There are 9 crystals that contain germanium to choose from. We look for one with a mean nearest-neighbour distance of 2.7029 Å, within 0.0300 Å. The mean nearest-neighbour distance is calculated with r2SCAN in VASP, one candidate at a time.

The mean atomic mass is already known for each candidate. The table lists it.

| candidate | structure | mean atomic mass (u) |
|---|---|---|
| ZrTiGe2O6 | Fm-3m | 38.03 |
| HfGe3Sn2S9 | Cmmm | 61.49 |
| Ti3TaSi2Ge2 | Pmmm | 65.75 |
| CrGe2Se3 | Immm | 72.36 |
| CuGeP2 | I-42d | 49.53 |
| ZrGeC2 | R3m | 46.97 |
| MgGe2SnN4 | Cm | 43.04 |
| Hf2SiGeO8 | P2/c | 48.81 |
| Hf2SiGeO8 | C2/m | 48.81 |

Among crystals that contain germanium, a higher mean atomic mass mostly goes with a larger mean nearest-neighbour distance. This is known from earlier results. It guides the choice of candidates. Ti3TaSi2Ge2 is calculated first. Its mean nearest-neighbour distance is 2.6031 Å. Too low. We move to a higher mean atomic mass and choose CrGe2Se3 (72.36 u). The result is 2.7128 Å. The result is close enough to the target. This crystal is the answer.